The aim is to find the biaxial strain in the (0001) plane at which AlN (wurtzite) has a birefringence of 0.0503 (tolerance 0.0005). Calculations were run with PBEsol in VASP. The available settings are limited to -0.75, 0, +0.75 and +1.5 %.

The first run, at 0 %, gives 0.0541. Being too high, the first result leaves the direction open. A second run at +0.75 % returns 0.0505. This meets the target within the tolerance, and the search finished after two runs.